At which strain along [001] under uniaxial stress does the band gap of Sr2TiSnO6 (I4/m) come to 4.347 eV, within 0.007 eV? Calculations with HSE06, performed in VASP, are used to answer this. The crystal structures used here had previously been relaxed with PBE. Only the following settings can be evaluated: 0, +1, +2 and +3 %.

At 0 %, the initial run gives 4.390 eV. The opening run was placed at the end of the range and returned a value above the target. This leaves candidate settings on one side only. The run at +2 % follows and yields 4.299 eV. From a straight line through the previous two points, the target should be reached at roughly +0.9 %. The next run, at +1 %, gives 4.343 eV. This meets the tolerance, and the search is complete after three runs.